Screening crystals of space group Pmm2 for a given volume per atom

This section looks for a volume per atom of 16.869 Å³, within 0.900 Å³, among 13 crystals of space group Pmm2. We compute the volume per atom of each candidate separately, with PBE in VASP 6.6.1.

Each candidate is listed below with its known mean atomic mass.

| candidate | mean atomic mass (u) |
|---|---|
| Ba2NbFeO6 | 52 |
| FeCoNi2B4 | 34 |
| Hf2Ti2CN3 | 63 |
| Fe3CoNi5Pt3 | 92 |
| Zr2TeO3 | 60 |
| LiAlSn2O6 | 37 |
| InB3Sb4 | 79 |
| BaTiSO2 | 50 |
| TaNb2VSi4 | 66 |
| BaPbAsI | 137 |
| CdHgTeSe | 130 |
| Si4Sn3C | 60 |
| Y2InTlSe2O2 | 86 |

Earlier work on crystals of space group Pmm2 shows a trend. A higher mean atomic mass mostly comes with a larger volume per atom. The next candidate is chosen with this in mind. We start with TaNb2VSi4. The calculated volume per atom is 15.392 Å³. This is too low. So a crystal with a higher mean atomic mass is next: Y2InTlSe2O2, with a mean atomic mass of 86 u. It gives 29.128 Å³. This is too high. So a crystal with a lower mean atomic mass is next: InB3Sb4, with a mean atomic mass of 79 u. It gives 21.944 Å³. The target was 16.869 Å³. By the data and the search rule, the wanted mean atomic mass lies between 66 u and 79 u. None of the remaining candidates lies in this range. The closest was TaNb2VSi4, at 15.392 Å³. So the search found no crystal.